We want to find the strain along [1-100] under uniaxial stress that brings the mean nearest-neighbour distance of TiS (NiAs type) to 2.461 Å, with a tolerance of 0.001 Å, using r2SCAN calculations in VASP 6.6.1. Only the settings -3.6, -2.4, -1.2 and 0 % are open to calculation, so the search proceeds over this list alone.

We begin at 0 % and obtain 2.478 Å. At this stage the value is too high. It is known that stretching a crystal usually moves its atoms apart, and so the setting -1.2 % should bring the value closer to the target. The run gives 2.470 Å.

A straight line through the last two runs reaches the target at about -2.6 %. The nearest available setting is -2.4 %, and it gives 2.461 Å. Since this is close enough to the target of 2.461 Å, no further runs are needed.